Which share of O replaced by S gives HfSnO4 (P-42_1m) a lattice parameter a of 6.040 Å, allowing 0.040 Å? The answer comes from calculations with PBE, run in VASP. Runs can only be done at 0, 25, 62.5, 75 and 100 %. Nothing in between is available.

The search begins at 25 %, with a result of 5.250 Å. The value is below the target. To find the direction, a second run is made at 75 %, giving 5.955 Å. The target is still ahead in the same direction. At 100 %, the result is 6.046 Å. This lies within the tolerance, and the search ends.

The following table summarizes every run so far, in chronological order.

```json
[
  {"share replaced (%)": 25, "a (Å)": 5.250},
  {"share replaced (%)": 75, "a (Å)": 5.955},
  {"share replaced (%)": 100, "a (Å)": 6.046}
]
```